Problem: find the strain along [100] under uniaxial stress for which the calculated volume per atom of MgZnO2 (Cm) lies within 0.006 Å³ of 11.795 Å³. Method: PET-OMAD-S, in UPET 0.3.1. Only the following settings are available for runs: -1.5, -0.75, 0, +0.75 and +1.5 %.

The first run, at +0.75 %, gives 11.893 Å³. At this stage the value is too high. Physics helps with the next step: stretching a crystal usually gives it more volume. We therefore choose −0.75 %, which gives 11.832 Å³.

From a straight line through the last two points we estimate −1.66 %. The closest setting available is −1.5 %, giving 11.799 Å³. Since this is within the tolerance, the search is finished after three runs.